### Steering the band gap of ZrSiC2 (P6_3mc) with the biaxial strain in the (0001) plane

At what biaxial strain in the (0001) plane does the band gap of ZrSiC2 (P6_3mc) reach 0.79 eV, within 0.01 eV? Calculations with PBEsol in VASP answer the question. The calculations could be run only at -2.4, -1.2, 0, +1.2 and +2.4 %.

At +1.2 %, the first calculation yields 0.85 eV. The result lies above the target. A second run, at +2.4 %, is needed to find the direction. It yields 0.91 eV. A linear estimate from the last two runs puts the target near 0.0 %. We run at 0 %, the nearest setting. The result is 0.79 eV. It lies within the tolerance of the target. No further run is needed.